The search runs over 12 crystals that contain sulfur. The target band gap is 1.49 eV, within 0.10 eV. One candidate at a time gets a PBE0 calculation in VASP. The geometries were fixed in advance. They had been relaxed with rev-vdW-DF2. The mean atomic mass is available for all candidates. Here are the values:

```
candidate    structure  mean atomic mass (u)
MoSnSe2S2         P3m1                    73
GeS               Pnma                    52
CdSe4S          Pmn2_1                    77
PbSe4S          Pmn2_1                    93
Sc2Ge2Se3S2      P-3m1                    60
Pb2SeS            Amm2                   131
ScGaGe2S5         P3m1                    47
Sc2Ge2Se2S3       P3m1                    54
MnPS3             C2/m                    36
Pt3Se5S           P3m1                   112
Sn3Se5S           P3m1                    87
CaSe4S          Pmn2_1                    65
```

We can lean on earlier results for crystals that contain sulfur. In those, the band gap is mostly smaller where the mean atomic mass is higher. So we pick candidates with that in mind.

We start with CdSe4S. The result is 1.95 eV. Too high. We move to Sn3Se5S, whose mean atomic mass is higher at 87 u. That gives 1.87 eV. The result is too high, so the next mean atomic mass should be higher. PbSe4S has 93 u. It gives 0.00 eV. Let me write down the range: 87 u to 93 u. That is where the mean atomic mass of the crystal we want should fall, given the rule and the results so far. Next to it go the untried candidates. None of them fits inside the range. The search closes after three runs, with Sn3Se5S nearest at 1.87 eV.